The question here is which pressure brings the volume per atom of Li2TaSbO6 (P4/m) to 11.1 Å³ within 0.1 Å³. It is answered with PBE calculations in VASP. At settings other than 0, 3, 6 and 12 GPa, no runs could be done.

A first run at 0 GPa results in 11.5 Å³.

Up to this point the value was too high. It is known that pressure lowers the volume per atom, so the search moved to 6 GPa and obtained 11.1 Å³. The difference from the target is within the tolerance, and the search was complete after two runs.